In this part I wanted to find out at which strain along [100] under uniaxial stress the volume per atom of Si5GeN8 (Cc) reaches 10.647 Å³, within 0.009 Å³. To answer this I ran calculations with PET-MAD-S 1.6 in UPET. I could only run the calculations at -2.4, -1.6, -0.8 and 0 %.

My first run, at -2.4 %, gave 10.576 Å³. Because stretching a crystal usually gives it more volume, and my value was too low, I tried -1.6 % next and obtained 10.622 Å³. A linear estimate from the last two runs put the target at about -1.17 %. I could not use that value exactly, so I ran -0.8 % instead and obtained 10.666 Å³. Neither -1.6 % nor -0.8 % gives a result within the tolerance of the target, although the target of 10.647 Å³ lies between their results and the two settings are neighbours. The best I could get was 10.666 Å³ with -0.8 %. A straight line between the two results reaches the target at roughly -1.15 %.